To see at which biaxial strain in the (001) plane MnAlGe (P4/nmm) attains a maximum atomic spin moment of 1.81 μB, within 0.01 μB, we run a sequence of calculations with PBEsol in the unnamed code. It is worth stating the constraint explicitly: the only settings available for runs are -2.25, -1.5, -0.75 and 0 %.

A first run at -2.25 % yields 1.91 μB. With the first run at one end of the range and its value too high, there is only one direction left to search. -1.5 % comes next and yields 1.86 μB. A straight line through the last two runs reaches the target at about -0.75 %. The nearest available setting is -0.75 %, and it gives 1.83 μB. If we draw a straight line through the last two points, it meets the target near -0.25 %. We take 0 %, the closest setting we have, and obtain 1.80 μB. This is within the tolerance, and the search is complete after four runs.

Set out in sequence, the runs just described are as follows.

| strain (%) | max. spin moment of an atom (μB) |
|---|---|
| -2.25 | 1.91 |
| -1.5 | 1.86 |
| -0.75 | 1.83 |
| 0 | 1.80 |